Which of 13 crystals that contain aluminium has a maximum zone-centre phonon frequency without LO shift of 396.8 cm⁻¹, within 20.0 cm⁻¹? We calculate the maximum zone-centre phonon frequency without LO shift for one candidate at a time with MACE-MPA-0 in MACE.

For reference, the following table lists the volume per atom of each candidate, taken from earlier calculations.

| candidate | structure | volume per atom (Å³) |
|---|---|---|
| Al4AsPSe3 | P-6m2 | 22.7 |
| AlRuBi2O6 | R-3m | 12.6 |
| AlIn2As2P | P3m1 | 26.4 |
| ScAl2InO6 | I-42m | 9.9 |
| Al2FeRuO6 | C2/m | 12.6 |
| Al3Ga2AsP4 | R3m | 21.2 |
| Al2In3As2P3 | R3m | 25.2 |
| Hf6AlSiC4 | P-6m2 | 14.9 |
| AlGa2In3Sb6 | Cm | 32.8 |
| Ti5Al6Rh | P4/mmm | 15.8 |
| Nb3AlN4 | Pm-3m | 10.7 |
| La2AlFeO6 | I4/m | 11.8 |
| Al10Co3PtRh | Pm | 15.8 |

For crystals that contain aluminium, a larger volume per atom has mostly gone along with a lower maximum zone-centre phonon frequency without LO shift in earlier results. That trend guides which candidate to try.

The first candidate is La2AlFeO6, with a maximum zone-centre phonon frequency without LO shift of 583.7 cm⁻¹. The last result is too high, which points to a crystal with a larger volume per atom. For Al3Ga2AsP4, with 21.2 Å³, we get 439.4 cm⁻¹. A linear estimate through the two most recent results gives a volume per atom of about 24.0 Å³. Of the candidates still available, Al2In3As2P3 lies nearest at 25.2 Å³, and its result is 409.0 cm⁻¹. That settles it: this is the crystal the search set out to find.